Screening crystals of space group P-6m2 that contain nitrogen for a target density

For 13 crystals of space group P-6m2 that contain nitrogen, the density is computed candidate by candidate with PBE in CP2K until one reaches 12.53 g/cm³ within 0.30 g/cm³.

For guidance, the already known mean atomic mass of the candidates is tabulated below.

| candidate | mean atomic mass (u) |
|---|---|
| TiW2N3 | 76.3 |
| TiMoN2 | 43.0 |
| TiWN2 | 64.9 |
| HfTa2NbN4 | 86.2 |
| Ti2NCl | 36.3 |
| ZrMoN2 | 53.8 |
| TaW2N3 | 98.4 |
| VWN2 | 65.7 |
| TiPbN2 | 70.8 |
| ZrCrN2 | 42.8 |
| MgTiIn2N4 | 44.7 |
| Ta2NbN3 | 82.8 |
| TiCrN2 | 32.0 |

For crystals of space group P-6m2 that contain nitrogen, a higher density is mostly found together with a higher mean atomic mass, according to earlier results. Candidates are chosen accordingly.

Initial candidate: Ti2NCl, with 4.79 g/cm³. The value falls short of the target. Ta2NbN3, whose mean atomic mass is higher at 82.8 u, is calculated next. It gives 12.67 g/cm³. With this result, the crystal matching the target of 12.53 g/cm³ is found.